We want the biaxial strain in the (0001) plane at which Al3In2As2P3 (R3m) has a volume per atom of 23.895 Å³. A deviation of up to 0.040 Å³ is acceptable. The calculations use PBEsol in VASP. Runs are available only at 0, +0.8, +1.6 and +2.4 %.

The first run, at 0 %, gives 23.346 Å³.

So far the value is too low. We know that stretching a crystal usually gives it more volume. The search therefore moves to +1.6 %. The result is 23.884 Å³.

This falls within the tolerance. No further runs are needed.